**Share of Y replaced by In as a control on the volume per atom of YCuO2 (R-3m)**

Using PBEsol in VASP, the share of Y replaced by In is varied until the volume per atom of YCuO2 (R-3m) lies within 0.1 Å³ of 14.0 Å³. Runs are possible at 0, 33.3, 66.7 and 100 % only, so the answer has to be one of these settings.

A first run is made at 66.7 % and gives 14.2 Å³. The result lies above the target. To find out which way to move, the next run is made at 0 %, which gives 15.1 Å³. Reversing direction, the next run is made at 100 % and gives 13.7 Å³. No available setting reaches the target of 14.0 Å³ within the tolerance. It lies between the results for the neighbouring settings 66.7 % and 100 %, but neither comes close enough. The closest is 66.7 %, with 14.2 Å³, and a straight line between the two results reaches 14.0 Å³ at about 80 %.